# NbS2 (single layer): share of S replaced by Se required for a given mean nearest-neighbour distance

We look for the share of S replaced by Se at which NbS2 (single layer) has a mean nearest-neighbour distance of 2.5891 Å, within 0.0060 Å. The runs use PBEsol in GPAW 26.7.0. Admissible settings: 0, 37.5, 62.5, 75 and 100 %. No intermediate values can be computed.

Starting at 0 % gives 2.4599 Å. The first run used a setting at one end of the range, and its value was too low. Only settings on one side remain, so the next run uses 62.5 %. It gives 2.5017 Å. The step was in the right direction but too small. At 100 %, further along, the value is 2.5857 Å. The deviation from the target 2.5891 Å is within the tolerance. The search ends here.